Among 12 crystals of space group P1, I looked for one with an effective electron mass of 0.453 mₑ within 0.010 mₑ, calculating the effective electron mass with LDA in CP2K for one candidate at a time.

Table 1 lists the band gap of each candidate, taken from earlier calculations.

```
candidate      band gap (eV)
ScAl6Ga4InN12           2.85
ScAlGa2In2N6            1.93
Mg3Zn5Te2Se6            1.08
Ge2SnTe2Se              0.30
ScTiInSiO7              3.43
YScIn2N4                0.94
ScInSiGeO7              3.35
GaAg2BSe3S              1.04
Na2ZnSnO4               1.55
GeSeS                   1.48
Mg3ZnSi2Ge2N8           3.41
AlGa3TeSeS2             1.26
```

Earlier results for crystals of space group P1 show that those with a larger band gap mostly have a larger effective electron mass. I used this trend to guide the choice of candidates. I started the search with ScAl6Ga4InN12, whose effective electron mass came out as 0.279 mₑ. That is too low. Moving to a larger band gap, I calculated ScTiInSiO7, whose band gap is 3.43 eV, and found 0.894 mₑ. A linear estimate from the last two results places the target near a band gap of 3.01 eV. The nearest remaining candidate is ScInSiGeO7, with 3.35 eV, which gave 0.455 mₑ. With this result inside the tolerance, I identified this crystal as the one sought.